**Selecting from crystals that contain ruthenium by their elastic constants C12**

Calculations with PBEsol, carried out in VASP for one candidate after another, are used to find which of 14 crystals that contain ruthenium has an elastic constant C12 of 201 GPa within 4 GPa. Each candidate has a formation energy known from earlier calculations. These values appear in the following table.

```
candidate	structure	formation energy (eV/atom)
TiAlIrRu	P4mm	-0.901
NiRuSi4	R-3m	-0.414
AlNiRhRu	F-43m	-0.307
AlCo2Ru	Heusler	-0.129
Ti2RuC	P6_3/mmc	-0.610
Zr2RuSi	P6_3/mmc	-0.274
TiAlRhRu	P4mm	-0.904
Zn2RhRu	Heusler	-0.047
AlGaRu2	P4/mmm	-0.470
Zr2RuN	P6_3/mmc	-1.037
PdRuSi2	P4/mmm	-0.480
TaCo2Ru	P4/mmm	-0.231
Nb2Ru	I4/mmm	-0.175
Pd3Ru	Cu3Au type	0.203
```

Among crystals that contain ruthenium, a higher formation energy has mostly gone together with a higher elastic constant C12 in earlier results, and the search makes use of this. We begin with NiRuSi4, which gives 135 GPa. Below the target as it is, this result calls for a crystal with a higher formation energy. The choice falls on Pd3Ru, with 0.203 eV/atom, which gives 198 GPa. With this result inside the tolerance, the search among the crystals stops here.